### Selection of crystals that contain lanthanum by volume per atom

Starting from 12 crystals that contain lanthanum, candidates were calculated one by one with r2SCAN in the unnamed plane-wave code to find one with a volume per atom of 12.60 Å³, within 0.50 Å³.

The table below gives the known mean atomic mass of each candidate.

```
candidate            mean atomic mass (u)
LaAgSO (P3m1)                          74
La5Pb3Br (P6_3/mcm)                   155
LaAl3Pd2 (P6/mmm)                      72
LaSO (Cmce)                            62
La2AlGaNi8 (P-6m2)                     70
LaIr3Si2 (P6/mmm)                     129
La2MnZnO6 (R-3)                        49
LaZrN2 (R-3m)                          65
La3Pt3Sb4 (I-43d)                     149
La2ZnGaNi8 (P-6m2)                     74
LaN2 (I4/mmm)                          56
La3GaO (Pm-3m)                        100
```

Among crystals that contain lanthanum, a higher mean atomic mass mostly went with a larger volume per atom in earlier results, and the search made use of this.

The search began with La2AlGaNi8, whose volume per atom came out as 14.72 Å³.

The value exceeded the target, so the search moved to a lower mean atomic mass, taking LaN2 (56 u). It gave 14.46 Å³.

The result was above the target, and the next candidate was chosen with a lower mean atomic mass. This was La2MnZnO6 (49 u), which gave 11.78 Å³.

The search closed without a result. From the values obtained and the rule that guided the choice of candidates, the mean atomic mass sought lay between 49 u and 56 u. Of the candidates still untried, none fell between these limits. Among the crystals computed, La2MnZnO6 was closest, at 11.78 Å³.